# Ga2BP3 (Imm2): tuning the in-plane stress through the biaxial strain in the (001) plane

The question is this. At which biaxial strain in the (001) plane does the in-plane stress of Ga2BP3 (Imm2) reach -1.909 GPa, within 0.400 GPa? Calculations with MACE-MPA-0 in MACE will answer it. Runs are possible at -3, -1.5, +1.5 and +3 %, and at no other setting.

We begin at +3 %. The result is 3.377 GPa. The current value is too high. We recall that more stretching needs more tensile stress. This points to +1.5 % as the next setting, and the calculation gives 1.751 GPa. On a linear estimate, the target lies at about -1.9 %. The nearest setting we can use is -1.5 %. There the value is -1.825 GPa. This is within the tolerance. No further run is needed.